Starting from 10 crystals of space group P3m1, candidates were calculated one by one with PBE+rVV10L in VASP 6.6.1 to find one with a minimum optical phonon frequency of 305.53 cm⁻¹, within 6.00 cm⁻¹.

The mean atomic mass was available for all candidates before the search and is shown in the following table.

| candidate | mean atomic mass (u) |
|---|---|
| Zn2IN | 67.9 |
| Zn2NCl | 45.1 |
| AlInSbAs | 84.6 |
| AlBN2 | 16.5 |
| ScAlN2 | 25.0 |
| InAlN2 | 42.5 |
| Si5Sn | 43.2 |
| Zn2BrN | 56.2 |
| Zn2TeSe | 84.3 |
| GaAlN2 | 31.2 |

The choice of the next candidate was guided by earlier results for crystals of space group P3m1: in these, a higher mean atomic mass was mostly found together with a lower minimum optical phonon frequency. The first candidate was AlInSbAs, with a minimum optical phonon frequency of 39.33 cm⁻¹. The value fell short of the target, so the search moved to a lower mean atomic mass, taking AlBN2 (16.5 u). It gave 302.92 cm⁻¹. This crystal met the target of 305.53 cm⁻¹ and was therefore the one sought.